This part of the report searches for the biaxial strain in the (001) plane that gives NbCu3S4 (P-43m) a mean nearest-neighbour distance of 2.3472 Å, within 0.0006 Å, based on calculations with PET-OMat-S in UPET. Only the settings -1.2, 0, +1.2 and +2.4 % were available for the runs.

Starting at 0 %, the calculation returns 2.3426 Å. Physics gives a clear hint here: stretching a crystal usually moves its atoms apart. With the value too low, the next setting to try was +1.2 %, and it produced 2.3469 Å. This meets the target of 2.3472 Å within the tolerance, which brought the search to an end.